Birefringence of B6P (R-3m) as a function of strain along [0001] under uniaxial stress

The strain along [0001] under uniaxial stress giving B6P (R-3m) a birefringence of -0.0048 (within 0.0005) is sought. Each run uses PBE in VASP 6.6.1. Runs are available only at -0.5, 0, +0.5 and +1 %.

The first calculation, at 0 %, gives -0.0018.

To see which way to go from a value that is too high, run at +1 %. It gives 0.0049.

From a linear fit to the last two runs, target near -0.45 %. Closest setting -0.5 % gives -0.0046.

That meets the tolerance. No further runs needed.

For reference, the runs in the order performed:

| strain (%) | birefringence, extraordinary less ordinary index |
|---|---|
| 0 | -0.0018 |
| 1 | 0.0049 |
| -0.5 | -0.0046 |